Among 13 crystals that contain molybdenum, one with a mean nearest-neighbour distance of 2.0168 Å, within 0.0200 Å, is sought. The mean nearest-neighbour distance is calculated for one candidate at a time at the PET-OMAD-S+D3(BJ) level with UPET 0.3.1. The mean atomic mass of each candidate, known beforehand, is listed below.

```
candidate     structure  mean atomic mass (u)
Mo2SeS3            C2/m                  61.2
WMo3Se4S4          P3m1                  76.3
WMo2Si6            C222                  60.5
WMoSe4            P-6m2                  99.3
WMoTe2S2             Cm                  99.9
WMo3O8            P-6m2                  50.0
WMoTe3S          Pmn2_1                 115.8
WMoO4             P-6m2                  57.3
WMoTe2SeS        Pmn2_1                 107.7
W3MoS8             Imm2                  75.3
W2Mo2Te5SeS2         Pm                 111.7
WMoSe3S          Pmn2_1                  91.5
WMoS4             P-6m2                  68.0
```

Earlier results for crystals that contain molybdenum show that a higher mean atomic mass mostly goes with a larger mean nearest-neighbour distance, and this trend is used to guide the choice of candidates. For WMoTe3S, chosen as the starting candidate, the mean nearest-neighbour distance is found to be 2.5981 Å. Since this result is too high, a crystal with a lower mean atomic mass is selected next: WMo3O8, with 50.0 u, which gives 2.0193 Å. The target of 2.0168 Å is thus met by this crystal, and no further candidates were examined.